The aim is to find the biaxial strain in the (001) plane at which the mean nearest-neighbour distance of Mg3ZnO4 (C2/m) comes to 2.054 Å, within 0.003 Å, using vdW-DF-C09 calculations in SIESTA. The accessible settings are limited to -3.6, -2.4, -1.2 and 0 %, and no intermediate values can be run.

The first run, at -2.4 %, gives 2.074 Å. At this stage the value is too high. Given that stretching a crystal usually moves its atoms apart, -3.6 % is the setting to try next, and it gives 2.053 Å. Here the result falls within the tolerance, which concludes the search.